### On locating a prescribed maximum zone-centre phonon frequency without LO shift among crystals of space group Cm that contain sulfur

One of 15 crystals of space group Cm that contain sulfur with a maximum zone-centre phonon frequency without LO shift of 358.40 cm⁻¹, within a tolerance of 4.00 cm⁻¹, is sought. The candidates are calculated in turn with Stillinger-Weber, using LAMMPS 22 Jul 2025. The table below lists the volume per atom of the candidates, as obtained in earlier calculations.

```
candidate   volume per atom (Å³)
ZnHg3S4                    23.73
Cd7Te5SeS                  31.61
Zn2Cd2SeS3                 22.91
Hg5Se2S3                   26.28
Cd4HgS5                    24.89
Hg2SeS                     26.58
Cd7HgSe2S6                 25.56
Cd4TeS3                    26.93
ZnCdHg4S6                  24.14
Cd5HgSe3S3                 26.29
Zn4Cd4Te7S                 29.76
Zn6Te5S                    26.82
Cd4TeSe2S                  28.39
Hg4TeSeS2                  27.76
Zn5SeS4                    20.52
```

For crystals of space group Cm that contain sulfur, a larger volume per atom has mostly been found to go with a lower maximum zone-centre phonon frequency without LO shift in earlier results, and the choice of the next candidate is guided accordingly.

The search begins with Hg2SeS, and its maximum zone-centre phonon frequency without LO shift is found to be 337.74 cm⁻¹. To raise the result, a crystal with a smaller volume per atom is required, and Cd4HgS5, with 24.89 Å³, is selected. It gives 378.17 cm⁻¹. A straight line through the last two points meets the target at a volume per atom of about 25.72 Å³. The candidate nearest to this among those left is Cd7HgSe2S6 (25.56 Å³), which gives 372.89 cm⁻¹. Since the value exceeds the target, a candidate with a larger volume per atom is chosen, namely Cd5HgSe3S3 (26.29 Å³). The calculation yields 361.93 cm⁻¹. The target of 358.40 cm⁻¹ is met within the tolerance, and the search among the crystals ends here.